## Pressure required for a target lattice parameter a of LaB6 (Pm-3m)

The pressure is sought at which LaB6 (Pm-3m) has a lattice parameter a of 4.1438 Å within 0.0030 Å. Each run is an r2SCAN calculation in VASP. The accessible settings are limited to 0, 2, 4, 6 and 8 GPa.

The first run, at 0 GPa, gives 4.1524 Å. With the value too high and given that pressure usually shortens the lattice parameters, the next run uses 4 GPa. It gives 4.1229 Å.

By a straight line through the last two results, the target lies at about 1.2 GPa. Run at the nearest setting, 2 GPa: 4.1373 Å. No setting meets the tolerance. The target 4.1438 Å lies between the results for 0 GPa and 2 GPa, but neither is close enough. The nearest is 2 GPa, with 4.1373 Å. Linear interpolation reaches the target at about 1.1 GPa.